Among 15 crystals of four elements, the one with a Debye temperature of 606.44 K is to be found, to within 20.00 K. The candidates are calculated one at a time in UPET with PET-OMAD-S. The volume per atom of each candidate is known from earlier calculations and is listed in the following table.

<table>
<tr><th>candidate</th><th>volume per atom (Å³)</th></tr>
<tr><td>WMoSn2O10 (Pm)</td><td>15.9</td></tr>
<tr><td>Ti2VCN2 (P-3m1)</td><td>9.2</td></tr>
<tr><td>AlB4Sb3As2 (Imm2)</td><td>17.8</td></tr>
<tr><td>SrCaCd4P4 (C2/m)</td><td>22.4</td></tr>
<tr><td>K2AlInTe4 (I-42m)</td><td>32.2</td></tr>
<tr><td>Zn2Cd4Te3Se3 (P3m1)</td><td>29.1</td></tr>
<tr><td>Zr2TaNbN4 (Cm)</td><td>11.0</td></tr>
<tr><td>ZnCd3SeS3 (R3m)</td><td>24.0</td></tr>
<tr><td>Al2Ag2SeS3 (C2)</td><td>21.5</td></tr>
<tr><td>Mg2ZrTiS6 (R3)</td><td>19.7</td></tr>
<tr><td>Sr5CaBi2N2 (I4/mmm)</td><td>26.8</td></tr>
<tr><td>Hf2TaNbSi4 (Pmmm)</td><td>16.3</td></tr>
<tr><td>Mg4Ag3AuSb4 (P-43m)</td><td>22.6</td></tr>
<tr><td>Ta3Mo3C5N (P2)</td><td>10.6</td></tr>
<tr><td>Ga4SbAsP2 (I-42m)</td><td>22.6</td></tr>
</table>

For crystals of four elements, the volume per atom and the Debye temperature have mostly moved in opposite directions in earlier results: a larger volume per atom went with a lower Debye temperature. The next candidate is chosen on this basis.

The first candidate is WMoSn2O10, for which a Debye temperature of 226.00 K is obtained. A smaller volume per atom should bring the value up, so Ti2VCN2 is chosen, with 9.2 Å³. Its result is 857.02 K. From the last two results, a straight line suggests a volume per atom of about 11.9 Å³. The candidate closest to this is Zr2TaNbN4, with 11.0 Å³, and a value of 585.36 K is found. A straight line through the last two results puts the target at a volume per atom of about 10.9 Å³. Of the remaining candidates, Ta3Mo3C5N comes nearest, with 10.6 Å³, and gives 596.84 K. Since the result is close enough to the target, 606.44 K, this crystal is taken as the answer.